Sought is the strain along [001] under uniaxial stress that brings the density of NbMo5N6 (C2/m) to 9.073 g/cm³, to within 0.010 g/cm³, as calculated with PBEsol in VASP. Runs can be done only at -3, -1.5, 0, +1.5 and +3 %.

To begin, 0 % is tried, giving 9.153 g/cm³.

So far the result is too high, and stretching a crystal usually lowers its density. This points to +1.5 % as the next setting. It gives 9.078 g/cm³.

That result is close enough to the target of 9.073 g/cm³, and the search stops after two runs.